## Screening crystals of space group P2_1/c for a target bulk modulus

This search covers 11 crystals of space group P2_1/c. The target bulk modulus is 200 GPa, with a tolerance of 7 GPa. One candidate at a time is calculated with PBEsol, using the unnamed plane-wave code.

For each candidate, earlier calculations provide the formation energy. The table collects these values.

| candidate | formation energy (eV/atom) |
|---|---|
| Ca2SnO4 | -2.407 |
| ZrHfO4 | -3.478 |
| HfO2 | -3.566 |
| CaBeO4 | -1.604 |
| RbSeCF3 | -1.475 |
| La2ScAlO6 | -3.490 |
| ZrS2 | -1.583 |
| RbCOF3 | -2.066 |
| ZnP4 | -0.111 |
| ScTaPb2O6 | -2.429 |
| NiPtAs4 | -0.405 |

We use a rule from earlier results for crystals of space group P2_1/c. In these crystals, the bulk modulus mostly falls as the formation energy rises. So a higher formation energy points to a lower bulk modulus.

1. The first candidate is ScTaPb2O6. Its bulk modulus comes out at 169 GPa.
2. This result is too low. A crystal with a lower formation energy is tried next. That is La2ScAlO6, with a formation energy of -3.490 eV/atom. It gives 176 GPa.
3. This is below the target. A lower formation energy should help. HfO2 has a formation energy of -3.566 eV/atom, and its result is 196 GPa.

The value meets the target of 200 GPa. The search ends with this crystal.